**The elastic constant C13 of crystals of space group P4/mmm and the search for a wanted value**

The aim of this search is to find which of 14 crystals of space group P4/mmm has an elastic constant C13 of 198.51 GPa, within 6.00 GPa. The elastic constant C13 is calculated with PBEsol in the unnamed plane-wave code for one candidate at a time. The formation energy of each candidate, known from earlier calculations, is listed in the table below.

```
candidate,formation energy (eV/atom)
Ta2NbRu3,-0.2727
Ta2RuW,-0.2732
Zr2TiTaN4,-1.6783
Fe4Co3Rh,0.0060
Mg2HfTiO6,-2.5856
TiTaW2,-0.0131
Al2NiCu,-0.4614
TiAlN2,-1.4848
SrHfTi2O6,-2.8081
Ba2NbBiO6,-2.4113
Gd4BiSbO4,-2.7353
TiNbRu2,-0.4781
Ba2RuPbO6,-1.7654
Ti2AlMo,-0.3487
```

For crystals of space group P4/mmm, it is known from earlier results that the formation energy and the elastic constant C13 mostly rise together: those with a higher formation energy tend to have a higher elastic constant C13. This served as a guide in choosing.

The first candidate is TiAlN2, and its elastic constant C13 comes out as 155.59 GPa. The value falls short of the target, and the search therefore moves to a higher formation energy. For TiNbRu2, with a formation energy of −0.4781 eV/atom, the result is 194.79 GPa. This crystal is therefore the one that was sought, found after two runs.